Finding a crystal with a chosen volume per atom among crystals of space group P-43m

Which of 11 crystals of space group P-43m has a volume per atom of 39.543 Å³, to within 0.700 Å³? We calculate the volume per atom for one candidate at a time, using PBE in the unnamed plane-wave code.

The table below gives the mean atomic mass of each candidate, which is known in advance.

\begin{tabular}{lr}
\hline
candidate & mean atomic mass (u) \\
\hline
Cd3Te5 & 121.9 \\
Y4Sn3N4 & 69.8 \\
Si4Se3 & 49.9 \\
AlBiO4 & 50.0 \\
Cd4Sn & 113.7 \\
Cr3BiO4 & 53.6 \\
CdCu3O4 & 45.9 \\
AlGa3P4 & 45.0 \\
B3As4 & 47.4 \\
Zn3CuS4 & 48.5 \\
Si3N4 & 20.0 \\
\hline
\end{tabular}

Earlier results for crystals of space group P-43m show that those with a higher mean atomic mass mostly have a larger volume per atom, and we use this to guide the choice among the candidates. Beginning with Cr3BiO4, we find 20.654 Å³. Since the result is too low, we choose Cd4Sn, whose mean atomic mass of 113.7 u is higher. The calculation gives 30.042 Å³. We are below the target and therefore move to a higher mean atomic mass. For Cd3Te5, at 121.9 u, we find 39.242 Å³. This crystal is therefore the one we were looking for.